**Finding the pressure that gives Ag (fcc) a chosen lattice parameter a**

In this part I wanted to find out at which pressure the lattice parameter a of Ag (fcc) reaches 4.0367 Å, within 0.0070 Å. To answer this I ran calculations with PET-MAD-S 1.6 in UPET. I could only run the calculations at 0, 3, 6, 9 and 12 GPa.

At 0 GPa, where I began, the value came out as 4.1184 Å. The value so far was too high. Since pressure usually shortens the lattice parameters, I moved to 6 GPa, which gave 4.0332 Å.

That is close enough to the target of 4.0367 Å, and the search ended after two runs. If I interpolate between the runs, exactly 4.0367 Å would be reached at about 5.75 GPa.